The task is to find, among 15 crystals that contain hafnium, one whose mean nearest-neighbour distance is 2.13 Å within 0.02 Å. The mean nearest-neighbour distance comes from revPBE calculations in SIESTA, run for one candidate at a time. The mean atomic mass is already known for every candidate and is listed below.

| candidate | mean atomic mass (u) |
|---|---|
| HfGeO4 (Cmmm) | 52.52 |
| HfPbO3 (cubic perovskite) | 86.74 |
| ZrHfO4 (P-4m2) | 55.62 |
| Zr3HfTiN5 (Imm2) | 57.01 |
| HfWO4 (Cmmm) | 71.05 |
| HfSiGe (F222) | 93.07 |
| KLaHf2O6 (Amm2) | 63.10 |
| HfC (P6_3/mmc) | 95.25 |
| HfCo3C2 (P6/mmm) | 63.22 |
| ZrHfN2 (P-3m1) | 74.43 |
| Hf3SnO8 (I-42m) | 65.18 |
| HfMoO5 (I4mm) | 50.63 |
| HfN (wurtzite) | 96.25 |
| HfSiSnO6 (P2) | 46.81 |
| Hf3N4 (Fd-3m) | 84.50 |

For crystals that contain hafnium, earlier results link a higher mean atomic mass to a larger mean nearest-neighbour distance in most cases. This is used to pick the next candidate.

I started with HfWO4 and got a mean nearest-neighbour distance of 2.05 Å.

The last result lies below the target. Going to a higher mean atomic mass, the choice is Hf3N4 with 84.50 u, giving 2.13 Å.

The calculation for Hf3N4 gives 2.13 Å, which meets the target of 2.13 Å after two runs.